**A crystal with the wanted minimum optical phonon frequency among crystals of space group I-4m2 that contain phosphorus**

To find which of 8 crystals of space group I-4m2 that contain phosphorus reaches a minimum optical phonon frequency of 22 cm⁻¹ (within 3 cm⁻¹), I calculated candidates one after the other using PET-OMat-S in UPET.

I have listed the mean nearest-neighbour distance for every candidate below, as known from earlier calculations.

| candidate | mean nearest-neighbour distance (Å) |
|---|---|
| Ga2BAsP2 | 2.241 |
| Ga2InBi2P | 2.665 |
| CeFeCoP2 | 2.375 |
| Al5As3P2 | 2.431 |
| AlGa2As2P | 2.441 |
| Al2InAsP2 | 2.443 |
| GaB2PN2 | 1.785 |
| AlGa2Sb2P | 2.567 |

Earlier results for crystals of space group I-4m2 that contain phosphorus show that those with a larger mean nearest-neighbour distance mostly have a lower minimum optical phonon frequency, so I used that to guide the choice. I started with GaB2PN2, which gave 217 cm⁻¹. With the result too high, Ga2InBi2P came next because of its larger mean nearest-neighbour distance (2.665 Å). It gave 24 cm⁻¹. That puts it within the tolerance, so I stopped the search with this crystal.